The pressure is sought at which CoCuAu2 (C2/m) has a density of 14.774 g/cm³ (tolerance 0.040 g/cm³). Runs are done with PBEsol in GPAW. No settings other than 0, 3, 6 and 12 GPa can be run.

Starting at 12 GPa, the result is 15.658 g/cm³. Status: the value is too high. It is known that pressure raises the density. Setting 6 GPa lies on the side this indicates, and its result is 15.242 g/cm³.

The last two runs, joined by a straight line, point to roughly -0.8 GPa. Run at 0 GPa: 14.771 g/cm³. This agrees with the target within tolerance, which ends the search.